# Search for the strain along [0001] under uniaxial stress that gives LiInO2 (R-3m) the wanted density

Using VASP with PBEsol, a series of runs for LiInO2 (R-3m) was made to locate the strain along [0001] under uniaxial stress that gives a density of 5.80 g/cm³ to within 0.01 g/cm³. At -1.5, -0.75, 0, +0.75 and +1.5 %, and at no other setting, runs could be performed.

Starting at 0 %, the calculation yields 5.86 g/cm³. It is known that stretching a crystal usually lowers its density. With the current value too high, +1.5 % is chosen next and yields 5.80 g/cm³. This lies within the tolerance, so the search ends here.